Here is the search for a product of resistivity and mean free path of 9.70 ×10⁻¹⁶ Ω m², within 0.20 ×10⁻¹⁶ Ω m², among 9 crystals that contain silicon. The product of resistivity and mean free path was calculated for one candidate at a time, with PBEsol in the unnamed code.

The table below gives the volume per atom for each candidate, taken from earlier calculations.

```
candidate          volume per atom (Å³)
NbSiC2 (R3m)                     12.144
VSiC2 (R3m)                      10.807
Ti3MoSi2 (P-3m1)                 14.474
HfNi2Si2 (I4/mmm)                13.238
TaNi2Si2 (I4/mmm)                12.587
NbNi2Si2 (I4/mmm)                12.664
ZrNi2Si2 (I4/mmm)                13.410
WSiC2 (R3m)                      11.513
MoSiC2 (R3m)                     11.467
```

Among crystals that contain silicon, a larger volume per atom usually goes with a smaller product of resistivity and mean free path, at least in earlier results. That steered which candidates I picked.

1. The first candidate was WSiC2, with a product of resistivity and mean free path of 15.73 ×10⁻¹⁶ Ω m².
2. Since the result is above the target, I picked ZrNi2Si2, whose volume per atom is larger, at 13.410 Å³. It came out at 9.53 ×10⁻¹⁶ Ω m².

So this is the crystal in question, and the search ended after two runs.